Finding the strain along [100] under uniaxial stress that gives GaInSbAs (Pmm2) a target volume per atom

Goal of this workflow: a volume per atom of 29.4 Å³ (within 0.1 Å³) for GaInSbAs (Pmm2), reached by adjusting the strain along [100] under uniaxial stress. Each run is a PBE calculation in VASP. Calculations are possible at -2.4, -1.2, 0, +1.2 and +2.4 %, and at no other settings.

Running at 0 % first, we obtain 29.8 Å³.

So far the value is too high, and stretching a crystal usually gives it more volume. That points to -1.2 % as the next setting, and it gives 29.6 Å³.

From the last two runs, a linear estimate lands at about -2.4 %. The closest setting we have is -2.4 %. There the value is 29.4 Å³.

This meets the target within the tolerance. The search took three runs in total.